We search for the shear strain between [001] and [100] that sets the mean nearest-neighbour distance of Fe2Co3Pt3 (P-4m2) to 2.55 Å within 0.01 Å. Each run uses EAM in LAMMPS. Calculations are available only at 0, +1.5, +3 and +4.5 %.

At +3 %, the first calculation yields 2.53 Å. This is below the target. We probe a second setting, +1.5 %, to find the trend. The result is 2.55 Å. The target, 2.55 Å, is thus met within the tolerance. In total the search took two runs.